The question here is which of 12 crystals of space group F-43m has a density of states near the Fermi level of 0.668 states/eV per atom, within 0.020 states/eV per atom. The density of states near the Fermi level is calculated with PBEsol in SIESTA 5.4.2, one candidate at a time. Before these calculations, all structures were relaxed with r2SCAN. Below we list the mean atomic mass of all candidates, which is already known.

| candidate | mean atomic mass (u) |
|---|---|
| GaFe2Pt | 94.12 |
| Fe2PtSn | 106.37 |
| InNi2Au | 107.29 |
| BaSrTiNbO6 | 46.17 |
| BaSrHfNbO6 | 59.23 |
| BaSrZrNbO6 | 50.51 |
| Fe2PtSi | 83.71 |
| Ni2AuSn | 108.27 |
| KCaNbWO6 | 45.19 |
| Fe2PtPb | 128.49 |
| HfNi4Sn | 88.66 |
| AlNi2Au | 85.33 |

For crystals of space group F-43m, a higher mean atomic mass mostly goes with a higher density of states near the Fermi level, as earlier results show. We use this to choose among the candidates.

A first calculation for BaSrHfNbO6 yields a density of states near the Fermi level of 0.215 states/eV per atom.

This is too low, so we turn to a crystal with a higher mean atomic mass: InNi2Au, with 107.29 u. It gives 0.671 states/eV per atom.

The result agrees with 0.668 states/eV per atom within the tolerance, so this is the crystal that was sought.